Matching a set density of states near the Fermi level within a group of crystals that contain tantalum

There are 9 crystals that contain tantalum to choose from. We look for one with a density of states near the Fermi level of 0.46 states/eV per atom, within 0.02 states/eV per atom. The density of states near the Fermi level is calculated with PBEsol in the unnamed plane-wave code, one candidate at a time. The mean nearest-neighbour distance of each candidate was calculated earlier. The next table gives these values.

```json
[
  {"candidate": "Ti2TaW5 (I4/mmm)", "mean nearest-neighbour distance (Å)": 2.736},
  {"candidate": "Ta3Sb2 (R-3m)", "mean nearest-neighbour distance (Å)": 2.851},
  {"candidate": "TaNb3N4 (Imm2)", "mean nearest-neighbour distance (Å)": 2.187},
  {"candidate": "TaMo2 (P4/mmm)", "mean nearest-neighbour distance (Å)": 2.737},
  {"candidate": "Hf2TiTaSi4 (Pm)", "mean nearest-neighbour distance (Å)": 2.518},
  {"candidate": "Hf3TaC4 (Pm-3m)", "mean nearest-neighbour distance (Å)": 2.279},
  {"candidate": "TaWGe4 (P4/mmm)", "mean nearest-neighbour distance (Å)": 2.711},
  {"candidate": "Ta3B2 (P4/mbm)", "mean nearest-neighbour distance (Å)": 2.231},
  {"candidate": "Ta5SbAs3 (Cm)", "mean nearest-neighbour distance (Å)": 2.655}
]
```

For crystals that contain tantalum, earlier results link two properties. A larger mean nearest-neighbour distance mostly comes with a higher density of states near the Fermi level. We pick candidates with this in mind. First comes Hf3TaC4. The calculated density of states near the Fermi level is 0.19 states/eV per atom. The result is below the target. The next candidate should have a larger mean nearest-neighbour distance. We take Hf2TiTaSi4, whose mean nearest-neighbour distance is 2.518 Å. It gives 0.42 states/eV per atom. This is too low. So we pick a crystal with a larger mean nearest-neighbour distance: Ta5SbAs3, with 2.655 Å. It gives 0.33 states/eV per atom. Here the rule of thumb does not hold. The result for Ta5SbAs3 went the wrong way. The mean nearest-neighbour distance is not the only thing that counts. We try further candidates. We are below the target. Next is TaMo2, with a larger mean nearest-neighbour distance of 2.737 Å. Its result is 0.47 states/eV per atom. The value agrees with 0.46 states/eV per atom within the tolerance. So this crystal is the one we wanted.